**A target Debye temperature among crystals of space group Fmm2 that contain sulfur**

This search asks which of 9 crystals of space group Fmm2 that contain sulfur reaches a Debye temperature of 127.67 K, within 5.00 K. We use PET-MAD-S 1.6 in UPET 0.3.1 and calculate one candidate at a time. The table below lists the mean nearest-neighbour distance for each candidate, taken from earlier calculations.

\begin{tabular}{lr}
\hline
candidate & mean nearest-neighbour distance (Å) \\
\hline
Zn2AlAgSe2S2 & 2.3564 \\
ZnCu2SnSe2S2 & 2.3551 \\
Pb2SeS3 & 2.4718 \\
Na2HgSnTe2S2 & 2.6137 \\
TiZnCu2Se2S2 & 2.3213 \\
Ag2HgSnTe2S2 & 2.5804 \\
Cu2HgSiSe2S2 & 2.2832 \\
Mg2Ge2SeC2S & 2.1252 \\
ZnCu2PbSe2S2 & 2.3744 \\
\hline
\end{tabular}

Our choice was guided by earlier results for crystals of space group Fmm2 that contain sulfur, which show that those with a larger mean nearest-neighbour distance mostly have a lower Debye temperature.

First we calculate Mg2Ge2SeC2S, which gives 435.58 K. We need to bring the value down, so the next crystal should have a larger mean nearest-neighbour distance. We pick Na2HgSnTe2S2 (2.6137 Å) and get 130.24 K. With this result the crystal meets the requirement, and the search stops.